I look for an electron affinity of 3.91 eV, within 0.07 eV, among 9 films that contain hydrogen. The calculations are done with PBE in SIESTA 5.4.2, one crystal at a time. These values rest on structures that had already been relaxed, using PBEsol rather than the present method. The table below lists the band gap of every candidate, taken from earlier calculations.

\begin{tabular}{lrrr}
\hline
candidate & crystal structure & film & band gap (eV) \\
\hline
CsKMnH6(110) & F-43m & 12.0 Å & 2.05 \\
AlH3(11-20) & R-3c & 4.4 Å & 3.05 \\
CuH(10-10) & wurtzite & 12.2 Å & 0.52 \\
MgZnHF3(110) & Cmcm & 13.5 Å & 5.49 \\
K2PtH4(100) & I4/mmm & 8.5 Å & 2.71 \\
AlHO2(001) & Pa-3 & 7.1 Å & 4.13 \\
LaAlH6(11-20) & R-3m & 12.9 Å & 2.27 \\
La4H3N3(100) & P2/m & 6.0 Å & 1.62 \\
Si3H(111) & – & 9 Å, H-capped, H at the surface & 1.13 \\
\hline
\end{tabular}

Earlier results tell me that, for films that contain hydrogen, the electron affinity mostly goes down when the band gap goes up. This guides which candidate I try next. I start with LaAlH6(11-20), whose electron affinity comes out at 2.98 eV. The value falls short, so I look for a smaller band gap and pick CuH(10-10), at 0.52 eV. Its result is 3.88 eV. That is within the tolerance, so this is the crystal I was looking for.